## Screening crystals that contain cadmium for a target mean nearest-neighbour distance

From a set of 15 crystals that contain cadmium, a crystal with a mean nearest-neighbour distance of 3.1902 Å is sought, with a tolerance of 0.0400 Å. The mean nearest-neighbour distance is computed for one candidate at a time using PBEsol in VASP 6.6.1. The following table lists the candidates and their known mean atomic mass.

| candidate | structure | mean atomic mass (u) |
|---|---|---|
| CdGe2SnN4 | Cm | 54.1 |
| ZnBe2Cd2Te5 | R3m | 94.6 |
| Mn2CdCuSb2 | R3m | 88.2 |
| V12CdHgGe2 | Fm-3 | 66.8 |
| KCdBi | P4/nmm | 120.2 |
| AlCd | R-3m | 69.7 |
| Cd3HgS4 | P3m1 | 83.3 |
| CdFeCo2 | P4/mmm | 71.5 |
| Zn5Cd2Ni5 | P-3m1 | 70.4 |
| CdHgS2 | Cm | 94.3 |
| ZnCd | C2/m | 88.9 |
| CaZn2CdO4 | Amm2 | 43.4 |
| Cd8Te6SeS | F-43m | 111.0 |
| Cd2Hg6SeS7 | Cm | 108.2 |
| In2CdF4 | I4/mmm | 59.7 |

In earlier results for crystals that contain cadmium, those with a higher mean atomic mass have mostly shown a larger mean nearest-neighbour distance. The search makes use of this relation when selecting candidates.

The first candidate is In2CdF4, whose mean nearest-neighbour distance comes out as 2.2688 Å.

The value lies below the target. The search therefore moves to KCdBi, whose mean atomic mass of 120.2 u is higher, and obtains 3.2129 Å.

This crystal meets the criterion, and no further candidates need to be examined.